Task: find which of 13 crystals of two elements has a minimum direct gap of 3.65 eV, within 0.20 eV. The minimum direct gap is calculated for one candidate at a time with mBJ in VASP. Before these calculations, each structure was relaxed with r2SCAN. The following table gives the mean atomic mass of every candidate, known in advance.

```
candidate  structure  mean atomic mass (u)
MgSe       NiAs type                  51.6
SiO2        fluorite                  20.0
Si3Ge           P2/m                  39.2
ZnTe        wurtzite                  96.5
Mg3Sb2         P-3m1                  63.3
Y2O3           P-3m1                  45.2
Ga4Cl7          R-3m                  47.9
Mg3As2         P-3m1                  44.6
WO3             Cmcm                  58.0
Au2S3           Fdd2                  98.0
CaCl2           Pnnm                  37.0
TlS           I4/mcm                 118.2
HgS         wurtzite                 116.3
```

Among crystals of two elements, earlier results show that a higher mean atomic mass mostly goes with a smaller minimum direct gap. This guides the choice of candidates.

The search starts with TlS, whose minimum direct gap comes out as 1.75 eV. To raise the result, ZnTe is tried, with a lower mean atomic mass of 96.5 u. It gives 2.48 eV. From a straight line through the last two runs, the target lies near a mean atomic mass of 61.7 u. Mg3Sb2 (63.3 u) is nearest among the rest and gives 1.73 eV. Mg3Sb2 runs against the heuristic: its result lies further from the target. Other factors than mean atomic mass matter, so the search continues. Next, with a lower mean atomic mass: CaCl2 (37.0 u), giving 6.69 eV. Linear estimate: mean atomic mass of about 53.1 u. Nearest remaining candidate: MgSe (51.6 u), giving 3.58 eV. With this crystal the target 3.65 eV is met, and the search ends after five runs.